Adjusting pressure to reach a chosen volume per atom in CsKMgSe2 (P-4m2)

Goal: a volume per atom of 32.96 Å³ (within 0.20 Å³) for CsKMgSe2 (P-4m2), to be reached by adjusting the pressure. All runs used SevenNet-0+D3(BJ) in SevenNet. We could run the calculations at 0, 1.5, 3 and 4.5 GPa, and at no other settings.

Started at 0 GPa. Result: 34.62 Å³. The value so far was too high. Since pressure lowers the volume per atom, the next run used 1.5 GPa, on the side this pointed to, and gave 32.84 Å³. This result was close enough to the target of 32.96 Å³, within the tolerance, and the search was finished.